## Tuning the volume per atom of BaTiO3 (Amm2) through the pressure

The aim of this part of the work was to locate the pressure for which the volume per atom of BaTiO3 (Amm2) equals 12.51 Å³ within a tolerance of 0.04 Å³. The calculations were carried out with SevenNet-l3i5+D3(BJ) in SevenNet. Since runs are possible only at 0, 3, 6 and 9 GPa, the answer is restricted to these values.

The search started from 9 GPa, which gives a value of 12.29 Å³.
It is known that pressure lowers the volume per atom. As the current result was too low, this pointed to 6 GPa as the next setting, and the run there gave 12.52 Å³.
The result is thus within the tolerance, and the search concluded after two runs in total.